## Adjusting pressure to reach a target band gap in SiGe (zinc blende)

For SiGe (zinc blende), the pressure is varied until the band gap comes to 0.47 eV within 0.01 eV, with each run calculated by WC in SIESTA 5.4.2. At present, the calculations can be carried out at 0, 1.5, 3, 4.5 and 6 GPa only.

A first run at 0 GPa comes out at 0.57 eV. Starting from an end setting gave a result that is too high. The search therefore proceeds in the one direction left open, to 1.5 GPa, where the result is 0.54 eV. From the last two runs, a straight line puts the target at about 5.0 GPa. Closest to that is 4.5 GPa, with a result of 0.49 eV. Following a linear estimate from the last two results, the target lies near 5.7 GPa, so the next run is at 6 GPa. It gives 0.47 eV. Being within the tolerance, this result concludes the search.

The table below lists every run described above, in the order in which it was made.

| pressure (GPa) | band gap (eV) |
|---|---|
| 0 | 0.57 |
| 1.5 | 0.54 |
| 4.5 | 0.49 |
| 6 | 0.47 |